### How we set the maximum zone-centre phonon frequency without LO shift of Ta2O5 (Pmmn) by changing the pressure

We used VASP with PBE to work out which pressure gave Ta2O5 (Pmmn) a maximum zone-centre phonon frequency without LO shift of 996.7 cm⁻¹, allowing 4.0 cm⁻¹ either way. Only the settings 0, 3, 6 and 12 GPa are admissible for the calculations.

Our first try was at 12 GPa, which came out at 1058.6 cm⁻¹.
That first run, at the outermost setting, gave a value that was too high. Nothing lay past it, so we went the other way to 3 GPa, and the result was 996.4 cm⁻¹.
That was within the tolerance, so we stopped there.
Interpolating between the runs, we found that exactly 996.7 cm⁻¹ would have been reached at about 3.04 GPa.